We want to find the strain along [110] under uniaxial stress at which ZnCu2GeSe4 (I-42m) has a volume per atom of 21.598 Å³, give or take 0.010 Å³. To find it, we run PET-OMAD-S calculations in UPET. The available settings are limited to 0, +1, +2 and +3 %.

Our first try is at 0 %, which gives 21.381 Å³. Our current value is too low, and stretching a crystal usually gives it more volume. The search therefore moves to +2 %, which gives 21.530 Å³. A linear estimate from the last two runs points to about +2.9 %. The nearest setting we can use is +3 %, and it gives 21.603 Å³. The result is close enough to the target, so we are done after three runs.